This search looks for the share of Ti replaced by Ta that gives Ti2Si3Ge (C2) a lattice parameter c of 4.967 Å, within 0.002 Å. All runs use PET-OMat-S in UPET. The choice is limited to 0, 25, 50, 75 and 100 %. Runs at other settings are not possible.

Starting point: 75 %. Result: 4.992 Å. The value lies above the target. A second run at 100 % should show the direction. It gives 4.999 Å. That step went the wrong way. Turning back to 50 % gives 4.984 Å. The last step went the right way but not far enough. The next run is at 0 %. It gives 4.950 Å. The last two points on a straight line give about 25 % for the target. The run goes to 25 %, the nearest option, and gives 4.966 Å. The value is within the tolerance. The target was 4.967 Å. Runs made: five runs.